The task is to find the biaxial strain in the (100) plane that brings the volume per atom of La3Ti2AlO9 (P4/mmm) to 11.91 Å³, within 0.02 Å³. Each run is an r2SCAN calculation in the unnamed plane-wave code. Runs are available only at -1, 0, +1 and +2 %.

We begin at 0 %. The result is 11.76 Å³. At this point the value is too low. A known fact helps here: stretching a crystal usually gives it more volume. It points the search toward +1 %. The value for +1 % is 11.92 Å³. This meets the target within the tolerance. The search took two runs. Exactly 11.91 Å³ would correspond to about +0.94 %, interpolated between the runs.